**Finding the shear strain between [0001] and [11-20] that gives Zr6FeTe2 (P-62m) a target mean nearest-neighbour distance**

The task is to find the shear strain between [0001] and [11-20] that gives Zr6FeTe2 (P-62m) a mean nearest-neighbour distance of 2.8137 Å, to within 0.0010 Å. The runs use SevenNet-l3i5 in SevenNet. Calculations are available only at the following settings: 0, +0.75, +1.5 and +2.25 %.

The first run, at 0 %, gives 2.8211 Å. Starting at an extreme setting gave a value above the target. The remaining candidates therefore all lie on one side, and +1.5 % is tried next. The result is 2.8052 Å. The last two runs, joined by a straight line, point to about +0.70 %. The run at +0.75 %, the nearest setting, gives 2.8131 Å. Here the result meets the tolerance, and the search ends.